Target for InN (wurtzite): a band gap of 4.29 eV, within 0.20 eV. I change the share of In replaced by B and calculate each setting with PBEsol in VASP 6.6.1. The settings open to me are 0, 33.3, 66.7, 83.3 and 100 %, and nothing else.

I started at 66.7 % and got 2.52 eV. The value is below the target. To find out which way to move, I ran 0 %, which gives 0.00 eV. The last step went the wrong way, so I went to 100 %, on the other side. It gives 4.95 eV. The last two runs, joined by a straight line, point to about 87 %. The closest I can take is 83.3 %, which gives 4.29 eV. That matches 4.29 eV within tolerance. Done.